The goal is the pressure that brings the volume per atom of Bi2Te3 (tetradymite) to 31.73 Å³, within 0.30 Å³. We calculate with PBE+D3(BJ) in the unnamed code. The data set contains runs at -1, 0, 0.3, 0.7, 1.5, 3, 5, 7.5 and 10 GPa only.

The first run, at 1.5 GPa, gives 32.49 Å³. The current value is too high, and pressure lowers the volume per atom. The search therefore continues with 7.5 GPa, where it finds 29.52 Å³.

The last two runs, joined by a straight line, point to about 3.04 GPa. The closest available setting, 3 GPa, gives 31.57 Å³. That matches the target of 31.73 Å³ within the tolerance, and the search ends after three runs.